### Which strain along [010] under uniaxial stress brings the mean nearest-neighbour distance of NbRh (Pmma) to a set value

For NbRh (Pmma), the mean nearest-neighbour distance is to be brought to 2.738 Å, within 0.001 Å, by choosing the strain along [010] under uniaxial stress. Calculations with CHGNet 0.3.0 in the chgnet package at different settings settle the question. Here the available settings are -2, -1, 0, +1 and +2 %, and results exist for no others.

At -2 %, the first run gives a value of 2.749 Å. We started at one end of the available settings, and the value there is too high. Only the settings on the opposite side can help, so the next run uses -1 % and yields 2.739 Å. This meets the target of 2.738 Å within the tolerance, which ends the search.